Targeting a given change in volume per atom within zirconium-doped crystals that contain oxygen

Calculations with r2SCAN in VASP were performed for one candidate at a time, to identify which of 11 zirconium-doped crystals that contain oxygen has a change in volume per atom of 1.227 % within 0.100 %. Earlier calculations give the following values of the distance to the site's neighbours for the candidates.

```
candidate  crystal structure                      defect  mean distance to neighbours (Å)
SrTiO3      cubic perovskite  Zr-doped, cell of 35 atoms                            2.056
Ba2HfTiO6               Amm2  Zr-doped, cell of 40 atoms                            2.090
Ba2TaBiO6                R-3  Zr-doped, cell of 40 atoms                            2.092
NaScO2              I4_1/amd  Zr-doped, cell of 32 atoms                            2.163
Hf2WMoO10                 Cm  Zr-doped, cell of 28 atoms                            2.132
LaYAl2O6                 R32  Zr-doped, cell of 40 atoms                            2.208
HfSn3O8                 Pmmm  Zr-doped, cell of 24 atoms                            2.099
TaAlO4                I4_1md  Zr-doped, cell of 36 atoms                            2.076
YTaO4                   C2/c  Zr-doped, cell of 24 atoms                            2.247
K2NbBiO6               Fm-3m  Zr-doped, cell of 40 atoms                            2.106
Y2TaNbO8                  C2  Zr-doped, cell of 24 atoms                            2.242
```

Within zirconium-doped crystals that contain oxygen, earlier results link a larger distance to the site's neighbours to a smaller change in volume per atom in most cases. The candidates were chosen on this basis. Starting with Zr-doped K2NbBiO6, the change in volume per atom comes out as 0.200 %. The value lies below the target. Zr-doped TaAlO4, whose distance to the site's neighbours is smaller at 2.076 Å, was calculated next and gives 1.156 %. With this result within the tolerance, the search is complete. It required two runs.